One at a time, 12 crystals of two elements are calculated with PBE in ABINIT 10.8.3 until one reaches a formation energy of -2.71 eV/atom, within 0.10 eV/atom.

Known mean atomic masses of the candidates:

```
candidate	mean atomic mass (u)
TaRu2 (cubic Laves)	127.70
CoRu (CsCl type)	80.00
NbSi2 (I4/mmm)	49.69
VC (rock salt)	31.48
HfO2 (P4_2/nmc)	70.16
Mg3Sb2 (Pn-3m)	63.29
SiGe (wurtzite)	50.36
AlN (wurtzite)	20.49
Cu3Pt (Fm-3m)	96.43
RhGe (NiAs type)	87.77
AlAg (WC type)	67.43
SiO2 (Pna2_1)	20.03
```

In earlier results for crystals of two elements, those with a higher mean atomic mass mostly have a higher formation energy. The choice of candidate follows this trend. First calculated is AlAg: -0.05 eV/atom. Above the target. Next is SiO2, whose mean atomic mass is lower at 20.03 u, giving -2.77 eV/atom. The search ends here. This crystal meets the target of -2.71 eV/atom.